## Which biaxial strain in the (001) plane gives WMo (Cmme) the right density

The question here is at which biaxial strain in the (001) plane the density of WMo (Cmme) reaches 14.454 g/cm³, within 0.030 g/cm³. We'll answer it with r2SCAN calculations in the unnamed plane-wave code. The runs are limited to -1.6, -0.8, 0, +0.8 and +1.6 %, with nothing in between.

At -0.8 %, the result is 14.854 g/cm³. The value so far is too high, and we know that stretching a crystal usually lowers its density. That points us to 0 %, which gives 14.723 g/cm³.

A linear estimate based on the last two runs says about +1.64 %. The nearest setting we have is +1.6 %, giving 14.465 g/cm³. This result meets the target within the tolerance, and with three runs made, we're finished.